The minimum direct gap of crystals that contain tungsten and a search for a target value

This search covers 13 crystals that contain tungsten. The target minimum direct gap is 0.719 eV, with a tolerance of 0.050 eV. One candidate at a time is calculated with MS2, using GPAW. The geometries come from an earlier relaxation with PBE+D3(BJ), a separate method. Before the search, the mean atomic mass is known for all candidates. Here are the values.

```
candidate,mean atomic mass (u)
WTeSe (P3m1),130.1
WSeS (P3m1),98.3
WMoS4 (Cm),68.0
WMoTe2Se2 (P-6m2),115.5
WMoSe4 (P-6m2),99.3
W3MoS8 (P-6m2),75.3
WSe2 (P6_3/mmc),113.9
WSeS (P-3m1),98.3
WS2 (P6_3/mmc),82.7
WTeSe (P-6m2),130.1
WSeS (R3m),98.3
W2Se3S (P3m1),106.1
WS2 (R3m),82.7
```

Earlier results for crystals that contain tungsten help here. In them, mean atomic mass and minimum direct gap mostly move in opposite directions. The choice of candidate follows from this.

The first crystal tried is WS2 (P6_3/mmc). The result is 1.888 eV. This is above the target. A higher mean atomic mass should help. WTeSe (P3m1) has a mean atomic mass of 130.1 u, and its result is 0.742 eV. WTeSe (P3m1) gives 0.742 eV, which is close enough to 0.719 eV. The search took two runs.